Finding the pressure at which AgCNO (Cmcm) reaches a chosen band gap

The aim here is to find the pressure at which the band gap of AgCNO (Cmcm) reaches 1.939 eV, within 0.020 eV. This is done with calculations using r2SCAN+rVV10 in VASP. For the relaxation of the crystal structures, r2SCAN+D3(BJ) was used, a different method from the one behind these values. Calculations can only be carried out at the following settings: 0, 2, 4, 6 and 8 GPa.

The value at 0 GPa, the first setting tried, is 2.172 eV.

Since the first result was too high and it came from the setting at the very end of the range, the search had to move in the only direction left. This led to 2 GPa, which gave 1.931 eV.

With this value inside the tolerance, the search is finished.

Interpolation between the runs gives about 1.93 GPa as the setting for exactly 1.939 eV.